Looking through films with (001) faces for the right ionisation energy

Here is how I searched 9 films with (001) faces for an ionisation energy of 5.7 eV, to within 0.1 eV. Each candidate was calculated separately with PBE in VASP. Before these calculations I had relaxed the crystal structures with r2SCAN. The table below lists the band gap of each candidate, which I took from earlier calculations.

| candidate | crystal structure | film | band gap (eV) |
|---|---|---|---|
| ZrHfO4(001) | P-42_1m | 6.4 Å | 3.99 |
| InI(001) | Cmcm | 9.3 Å | 1.81 |
| HfO2(001) | Pbca | 10.1 Å | 3.73 |
| YSc4N5(001) | I4/m | 9.1 Å | 0.17 |
| SiO2(001) | rutile | 5.3 Å | 4.37 |
| LuVO4(001) | I4_1/a | 5.5 Å | 2.97 |
| Si(001) | diamond | 4.1 Å, H-capped | 2.29 |
| Sc2TaNbO8(001) | Immm | 10.3 Å | 2.03 |
| ZrO2(001) | P2_1/c | 7.8 Å | 3.86 |

The choice was guided by earlier results on films with (001) faces: those with a larger band gap mostly also have a higher ionisation energy.

For ZrO2(001), my first calculation, I got 7.1 eV. Too high. Next I took Si(001), whose band gap is smaller (2.29 eV), and got 5.7 eV. That makes this the crystal I was after, matching 5.7 eV closely enough.